# Crystals of four elements: selection of a candidate by effective hole mass

The task is to identify which of 12 crystals of four elements has an effective hole mass of 0.5 mₑ, within 0.1 mₑ. The effective hole mass is calculated with PBEsol+D3 in GPAW, one candidate at a time. Prior to these calculations, all structures were relaxed with PBE.

The band gap of each candidate is known from earlier calculations and is listed below.

| candidate | structure | band gap (eV) |
|---|---|---|
| Zn2SiGeN4 | Pc | 2.42 |
| AlGaSbAs | I2_12_12_1 | 0.52 |
| AlGa2As2P | Imm2 | 0.93 |
| Au2AsPO8 | C2 | 1.58 |
| Zn3CdTe2Se2 | P-4m2 | 0.63 |
| Al2Ga2P3N | Cm | 0.93 |
| MgZnCdTe3 | P3m1 | 0.82 |
| MgZn2TeS2 | Imm2 | 0.99 |
| BaZnNF | P4/nmm | 1.47 |
| SiGeSn2O8 | Pm | 0.92 |
| Mg2SiGeN4 | Pc | 3.16 |
| Zn2CdTeS2 | Imm2 | 0.43 |

Since earlier results for crystals of four elements show a larger effective hole mass mostly where the band gap is larger, the candidates are chosen with this in view. The search begins with Au2AsPO8, which gives 2.7 mₑ. As the result exceeds the target, the next candidate should have a smaller band gap. Zn2CdTeS2, at 0.43 eV, is chosen and yields 0.5 mₑ. It is thus the crystal that was sought, and the search ends here.